## Young's modulus across crystals of space group Pm: search for a target value

Using UPET with PET-OMat-S, candidates from 11 crystals of space group Pm are calculated one by one until one has a Young's modulus of 97.74 GPa within 7.00 GPa.

Each candidate's volume per atom, known from earlier calculations, is shown in the table.

| candidate | volume per atom (Å³) |
|---|---|
| Ti2VNiSi4 | 13.83 |
| ZrTi2TaSi4 | 15.68 |
| In4Sb2AsP | 32.26 |
| MnFe3Co2Ni6 | 11.22 |
| CuAg3P4Se4 | 22.48 |
| CoPd3Si2Ge2 | 14.98 |
| AlInAg2Se4 | 27.57 |
| AlGa3SbAs2P | 24.39 |
| Sc2TaNbRu4Si4 | 15.47 |
| Mg2CdCoO4 | 13.36 |
| AlGaInTe2S2 | 28.23 |

Earlier results for crystals of space group Pm show that those with a larger volume per atom mostly have a lower Young's modulus. This guides the choice.

Starting with ZrTi2TaSi4 gives 240.55 GPa. That is too high, so a crystal with a larger volume per atom is next: AlGaInTe2S2, whose volume per atom is 28.23 Å³. It gives 23.84 GPa. From the last two results, a straight line points to a volume per atom near 23.95 Å³. Running AlGa3SbAs2P, at 24.39 Å³, gives 93.89 GPa. This crystal is the one sought, matching 97.74 GPa. The search ends after three runs.